We look among 13 crystals of two elements for a mean nearest-neighbour distance of 2.73 Å, within 0.05 Å. The mean nearest-neighbour distance is computed for a single candidate at a time, using LDA in GPAW.

The table below gives the mean atomic mass of each candidate, which is known in advance.

| candidate | structure | mean atomic mass (u) |
|---|---|---|
| NbRu | WC type | 97.0 |
| NiPd | R-3m | 82.6 |
| CuAu3 | Cu3Au type | 163.6 |
| PtMo3 | Cu3Au type | 120.7 |
| BaIn3 | Cu3Au type | 120.4 |
| ZnPd | R-3m | 85.9 |
| HfSe | WC type | 128.7 |
| ZrB2 | P6/mmm | 37.6 |
| SrCd | CsCl type | 100.0 |
| GeC | zinc blende | 42.3 |
| CaPd | CsCl type | 73.2 |
| LiPb | CsCl type | 107.1 |
| ZrSi2 | Fddd | 49.1 |

Earlier results give a useful hint, at least for crystals of two elements. The mean atomic masses and mean nearest-neighbour distances mostly move together. So a candidate with a higher mean atomic mass likely has a larger mean nearest-neighbour distance.

1. The first candidate is NiPd. Its mean nearest-neighbour distance comes out at 2.56 Å.
2. Too low. NbRu has a higher mean atomic mass, namely 97.0 u, so it comes next. It gives 2.71 Å.

So the search has found its crystal. It took two runs.